At which share of In replaced by Al does the bulk modulus of InN (zinc blende) reach 126.58 GPa, within 4.00 GPa? Calculations with SevenNet-l3i5 in SevenNet 0.13.0 answer this. Calculations are available only at the following settings: 0, 25, 50, 75 and 100 %.

Our starting point is 100 %, which gives 205.42 GPa. Since the first run already sat at one end of the range of settings and its value was too high, the remaining candidates all lie on one side of it. Of these, 75 % comes next, and it gives 169.63 GPa. A linear estimate from the last two runs puts the target at about 45 %. The nearest setting we can use is 50 %, and it gives 156.20 GPa. The last step went the right way but not far enough, so the next run is at 25 %, further on. It gives 143.07 GPa. The change was in the right direction but not large enough. So we move further, to 0 %, which gives 125.87 GPa. This is within the tolerance of the target, so the search ends here.